# The effective hole mass across crystals of four elements: a search for a set value

Which of 12 crystals of four elements has an effective hole mass of 0.814 mₑ, within 0.090 mₑ, is determined by calculating the effective hole mass of one candidate at a time with MS2 in GPAW. The calculations used structures previously relaxed with r2SCAN.

The table below lists the band gap of each candidate, taken from earlier calculations.

```
candidate           band gap (eV)
GaB2SbP2 (P3m1)             0.622
LaScAl2O6 (P4/mmm)          2.337
TiSi2GeO8 (Imm2)            2.291
Si2GeCO8 (C2)               5.262
Rb2Pt3Se2S2 (Fmm2)          1.429
Al2Ga4AsP5 (P1)             1.901
BaHfAl2O6 (P4/mmm)          2.228
TaNb2VO10 (Pm)              1.776
Mg2GeSnO6 (Cc)              2.475
MgCu2GeTe4 (I-42m)          0.330
Si2GeSnO8 (Imm2)            3.146
HfTiPb2O6 (P4mm)            2.478
```

Earlier results for crystals of four elements show that those with a larger band gap mostly have a larger effective hole mass. This guides the choice of candidates.

The first calculation, for Al2Ga4AsP5, gives 0.332 mₑ.

The result is too low. The next candidate therefore has a larger band gap: LaScAl2O6, at 2.337 eV, which gives 0.856 mₑ.

The result agrees with the target of 0.814 mₑ within the tolerance, and this crystal is therefore the one that was sought.